For Al3Pt2 (P-3m1), the density depends on the pressure. This search finds the pressure that gives a density of 9.83 g/cm³, within 0.05 g/cm³. The calculations are done with PBEsol in VASP 6.6.1. Only the settings 0, 5, 10 and 20 GPa are available for runs.

A first calculation is made at 5 GPa. It returns 10.14 g/cm³.

The current value is too high. It is known that pressure raises the density. The search therefore moves to 0 GPa, which gives 9.86 g/cm³. The target of 9.83 g/cm³ is met at 0 GPa, with 9.86 g/cm³.